**Matching the volume per atom of TiO2 (I4_1/amd) to a goal through the biaxial strain in the (001) plane**

The question here is at which biaxial strain in the (001) plane the volume per atom of TiO2 (I4_1/amd) reaches 11.391 Å³, within 0.009 Å³. We answer it with PBEsol calculations in VASP. The available settings are limited to -1.6, -0.8, 0, +0.8 and +1.6 %.

Starting at 0 %, the result is 11.347 Å³. Our current value is too low, and stretching a crystal usually gives it more volume. The search therefore moves to +0.8 %, which gives 11.393 Å³. The search is complete after two runs. The setting +0.8 % gives 11.393 Å³, which meets the target of 11.391 Å³. Between the runs, the value would pass exactly 11.391 Å³ at about +0.765 %, judging by interpolation.